# Finding the biaxial strain in the (0001) plane that gives C (P6_3/mmc) a chosen density

The aim is to find the biaxial strain in the (0001) plane at which C (P6_3/mmc) has a density of 3.570 g/cm³, within 0.008 g/cm³. Method: LCBOP in LAMMPS. The search is limited to -0.8, 0, +0.8 and +1.6 %, as runs at other settings are not possible.

Starting at 0 % gives 3.516 g/cm³.
The current value is too low. It is known that stretching a crystal usually lowers its density. This points to -0.8 %, and the run there gives 3.571 g/cm³.
This is within the tolerance of the target, so the search ends.
An interpolation between the runs gives about -0.785 % for exactly 3.570 g/cm³.